We sought the biaxial strain in the (001) plane at which the mean nearest-neighbour distance of Zr4As4C (I4/mmm) reaches 2.516 Å, within 0.002 Å, using PBEsol calculations in VASP. Runs can be performed at 0, +1.5, +3 and +4.5 %, and at no other setting.

We started at 0 % and obtained 2.505 Å.

So far the result is too low. It is known that stretching a crystal usually moves its atoms apart. The search therefore moves to +1.5 %. There the value is 2.516 Å. This meets the tolerance. In total, the search required two runs.